**Maximum zone-centre phonon frequency without LO shift as a criterion for choosing among crystals of three elements**

Calculations with optB88-vdW in CP2K are made, one candidate after another, to find which of 11 crystals of three elements reaches a maximum zone-centre phonon frequency without LO shift of 162.7 cm⁻¹ within 8.0 cm⁻¹. Earlier calculations provide the mean nearest-neighbour distance for every candidate. These values are given in the following table.

```
candidate,structure,mean nearest-neighbour distance (Å)
HfSnS4,P2/m,2.57
W3Te5Se,Cm,2.68
WSnS4,P-6m2,2.53
TiSnS4,P-3m1,2.53
KInSe2,P-4m2,2.78
BiSbBr6,R3,2.88
InAuTe2,I-42d,2.81
CdSnS2,P4/mmm,2.86
Ge2Sb2Te5,P-3m1,3.05
GaIn2P3,Imm2,2.46
ZrHfSe4,P-3m1,2.69
```

The choice follows a trend seen in earlier results for crystals of three elements, in which a larger mean nearest-neighbour distance mostly goes with a lower maximum zone-centre phonon frequency without LO shift. GaIn2P3 is calculated first and gives 355.9 cm⁻¹. Being too high, this result points to a crystal with a larger mean nearest-neighbour distance. The choice falls on CdSnS2 (2.86 Å), which yields 172.4 cm⁻¹. The last two results, joined by a straight line, suggest a mean nearest-neighbour distance of about 2.88 Å. Among the candidates not yet calculated, BiSbBr6 (2.88 Å) is closest. It gives 172.8 cm⁻¹. Against the expected tendency, BiSbBr6 lies further from the target. Evidently the mean nearest-neighbour distance does not determine the result alone. The search proceeds. A larger mean nearest-neighbour distance is called for, as the last value was too high. For Ge2Sb2Te5, with a mean nearest-neighbour distance of 3.05 Å, the calculation gives 159.9 cm⁻¹. This crystal is the one sought, and the search concludes after four runs.